A net spin moment per atom of 1.826 μB, with a tolerance of 0.070 μB, is to be found among 11 films with (100) faces. Each candidate is calculated separately with WC in SIESTA 5.4.2. Geometries were taken from a previous relaxation with PBEsol. Values of density of states near the Fermi level known from earlier calculations are listed below for each candidate:

| candidate | crystal structure | film | DOS within 0.2 eV of the Fermi level (states/eV per atom) |
|---|---|---|---|
| Co2C(100) | Pnnm | 8.6 Å | 1.0 |
| V5S2O8(100) | – | 11 Å, S at the surface | 0.4 |
| CoCu4(100) | C2/m | 11.0 Å | 0.8 |
| RbZrFeAs2(100) | I-4m2 | 8.4 Å | 0.5 |
| FeCoNi(100) | I4mm | 3.7 Å | 1.2 |
| VO2(100) | – | 11 Å, O at the surface | 0.4 |
| Mn2As(100) | P4/nmm | 8.9 Å | 0.7 |
| MnFeNi(100) | I4mm | 3.6 Å | 1.2 |
| TiVO4(100) | P-42_1m | 4.6 Å | 0.4 |
| V5Se2O8(100) | – | 11 Å, Se at the surface | 0.5 |
| HfVO4(100) | P-42_1m | 4.7 Å | 0.5 |

Earlier results for films with (100) faces indicate that those with a higher density of states near the Fermi level mostly have a larger net spin moment per atom, and the choice was guided by this.

A first calculation for RbZrFeAs2(100) yields 0.475 μB. The value is too low. A candidate with a higher density of states near the Fermi level, Co2C(100) at 1.0 states/eV per atom, was calculated next and yields 0.276 μB. The result for Co2C(100) moved away from the target, against the rule of thumb, so density of states near the Fermi level is evidently not all that matters. The search is continued. As the result is below the target, FeCoNi(100) was chosen next for its higher density of states near the Fermi level (1.2 states/eV per atom). This gives 1.817 μB. With the target of 1.826 μB matched within tolerance, the search ends at this crystal after three runs.